We want the strain along [0001] under uniaxial stress at which the volume per atom of Al2O3 (R-3) comes to 8.57 Å³, give or take 0.01 Å³. Calculations with rigid-ion Morse in LAMMPS 22 Jul 2025 should tell us. The choice is restricted to the settings we can actually run, which are -1, 0, +1 and +2 %.

We start at 0 % and get 8.63 Å³.

So far the result is too high. We know that stretching a crystal usually gives it more volume, so that points to −1 % as the next setting. It gives 8.57 Å³. The search ends here, since this is within the tolerance. Total: two runs.